Adjusting the strain along [0001] under uniaxial stress to reach a set mean nearest-neighbour distance in NaY2FeO6 (R-3)

The aim was to find the strain along [0001] under uniaxial stress for which NaY2FeO6 (R-3) has a mean nearest-neighbour distance of 1.9719 Å, to a tolerance of 0.0005 Å. Calculations were carried out with PBEsol in GPAW 26.7.0. Runs are available at -1.5, 0, +1.5 and +3 % and at no other settings.

We began at 0 %, which yielded 1.9645 Å. It is known that stretching a crystal usually moves its atoms apart. With the current value too low, the search moved to +1.5 %, where the result was 1.9682 Å. A straight line through the last two points reaches the target at about +3.0 %. The nearest available setting is +3 %, which gave 1.9721 Å. With this value inside the tolerance, the search was concluded.